The density of TaWO4 (Cmmm) as a function of biaxial strain in the (001) plane

Calculations with PBE, done in GPAW, are used to find the biaxial strain in the (001) plane at which the density of TaWO4 (Cmmm) comes to 9.92 g/cm³, within a tolerance of 0.02 g/cm³. For reference, the available settings are -1, 0, +1 and +2 %, and no others.

At 0 %, the first calculation yields 10.20 g/cm³.

The value so far is too high. Since stretching a crystal usually lowers its density, the next run moves to +2 %, which gives 9.93 g/cm³.

The result meets the target within the tolerance, which ends the search after two runs.